The strain along [001] under uniaxial stress at which the effective electron mass of Zr3HfO8 (P-4m2) reaches 0.88 mₑ, within 0.01 mₑ, is determined from PBEsol calculations performed with VASP. The geometries used here were obtained from an earlier relaxation with PBE. The search was confined to the discrete settings 0, +1.2, +2.4 and +3.6 %.

The search is started at 0 %, where 0.85 mₑ is obtained. The value from the first run at an extreme setting was found to be too low, which left settings on one side only. +2.4 % was taken next and gave 0.91 mₑ. A straight line through the last two runs reaches the target at about +1.2 %. The nearest available setting, +1.2 %, gives 0.88 mₑ. This result is within the tolerance, so the search was concluded.